This memo sets out a search for the biaxial strain in the (001) plane giving ZnSn3O4 (Pmm2) a band gap of 0.797 eV within 0.020 eV, using r2SCAN+rVV10 calculations in VASP 6.6.1. All structures were first relaxed at the PBE+D3(BJ) level. Calculations can only be run at the following settings: 0, +1, +2 and +3 %.

A first calculation at 0 % yields 0.667 eV.

The first result, taken at the end of the range, falls short of the target. That leaves settings on one side only, and +1 % is tried next, giving 0.809 eV. That is close enough to the target, and the search stops at this point.